Band gap of crystals that contain gallium: screening for a target value

Target: band gap of 2.837 eV, within 0.200 eV, among 12 crystals that contain gallium. Method HSEsol, program VASP, one candidate per run. Prior to these calculations, all structures had been relaxed with PBEsol.

Known mean atomic masses of the candidates:

```
candidate	mean atomic mass (u)
InGaZnO4 (R3m)	44.8
Al3GaBi4 (P-43m)	123.3
Ga2Tl2TeSe2S (Fmm2)	108.2
GaIn3P4 (P-4m2)	67.3
Zn2Al3GaO8 (R-3m)	29.2
Ga3InSb4 (P-43m)	101.4
GaIn2TlTe6 (P-6m2)	126.9
Ga4As3P (Amm2)	66.8
Al2GaSbAs2 (P3m1)	65.9
GaIn4Sb2P3 (Cm)	86.5
GaTlTeSe (Fmmm)	120.2
ScGa2InO6 (P-3m1)	39.5
```

For crystals that contain gallium, a higher mean atomic mass has mostly been found together with a smaller band gap in earlier results. The next candidate was selected on this basis.

1. GaIn3P4 is calculated first: 1.540 eV.
2. Too low. Next is InGaZnO4, whose mean atomic mass is lower (44.8 u). Result: 2.897 eV.

This matches the target within the tolerance, and the search ends with this crystal.